**Which pressure sets the band gap of Ge2SiN4 (P2_1/m) to a given value**

Target: band gap of Ge2SiN4 (P2_1/m) equal to 3.43 eV within 0.03 eV, varying pressure. Method PBEsol, code Quantum ESPRESSO 7.5. There are no runs outside 0, 4, 8 and 12 GPa, so intermediate settings cannot be checked.

At 0 GPa the result is 2.90 eV. Result of the first run is too low, and it was taken at the outermost setting. The search therefore continues on the only side left, with 8 GPa, giving 3.28 eV. Fitting a line through the last two results puts the target near 11.2 GPa. I ran the nearest setting, 12 GPa: 3.44 eV. This meets the target within the tolerance. Total: three runs.

Below is the complete record of runs, in chronological order.

```
pressure (GPa)	band gap (eV)
0	2.90
8	3.28
12	3.44
```